### Selecting from crystals of space group Cmmm by formation energy

The search covers 15 crystals of space group Cmmm. For each candidate, CP2K calculates the formation energy with PBE. The target is −1.1880 eV/atom, with a tolerance of 0.1000 eV/atom. Earlier calculations give the mean nearest-neighbour distance for every candidate. They are listed below.

```
candidate   mean nearest-neighbour distance (Å)
InSbTe2O2                                  2.47
HfGe2SnO8                                  1.96
MgCdSn2Se4                                 2.92
WMo                                        2.75
NaAsF4                                     2.10
RuWO4                                      1.97
La2Al3BiO9                                 2.06
ReW                                        2.71
ZrTa                                       2.95
TiTaN                                      2.08
Sn3PbO8                                    2.11
Zr3SiO8                                    1.94
ZnGeO2                                     2.02
TiTa                                       2.84
HfTa                                       2.96
```

Earlier results cover crystals of space group Cmmm. They show that a larger mean nearest-neighbour distance mostly comes with a higher formation energy. The workflow uses this to pick candidates. The search starts with NaAsF4. The result is −2.1868 eV/atom. The value falls short of the target. A crystal with a larger mean nearest-neighbour distance is chosen next: InSbTe2O2, at 2.47 Å. It gives −0.5496 eV/atom. The target is lower than this result. The next choice is Sn3PbO8, whose mean nearest-neighbour distance is smaller, at 2.11 Å. It gives −1.2288 eV/atom. The target of −1.1880 eV/atom is met by this crystal. The search stops after three runs.